### Which biaxial strain in the (0001) plane gives Ta2Nb3N5 (P-6m2) the right maximum zone-centre phonon frequency without LO shift

The question here is at which biaxial strain in the (0001) plane the maximum zone-centre phonon frequency without LO shift of Ta2Nb3N5 (P-6m2) reaches 609.31 cm⁻¹, within 2.00 cm⁻¹. We'll answer it with PBE calculations in the unnamed code. The runs are limited to -2.25, -1.5, -0.75 and 0 %, with nothing in between.

Our first run is at 0 %, and it comes out at 598.87 cm⁻¹. Here the first run already used the outermost setting and landed too low. With only one side left to try, we take -0.75 %, and the result is 609.09 cm⁻¹. This is close enough to 609.31 cm⁻¹, within the tolerance, so the search is done after two runs.